## Finding the share of La replaced by Y that gives La3NbO7 (Cmcm) a chosen effective hole mass

The question here is at which share of La replaced by Y the effective hole mass of La3NbO7 (Cmcm) reaches 1.913 mₑ, within 0.001 mₑ. I answered it with PBEsol calculations in SIESTA. These calculations start from structures that had already been relaxed with PBE. We were limited to runs at 33.3, 66.7, 83.3 and 100 %.

I started at 83.3 %. This gives 1.911 mₑ. So far the value is too low. A single run cannot show the direction. The next run is at 66.7 %. It gives 1.890 mₑ. The last change took the value further from the target. The next setting, 100 %, lies in the opposite direction. It gives 1.913 mₑ. This result is within the tolerance of the target. The search ends here.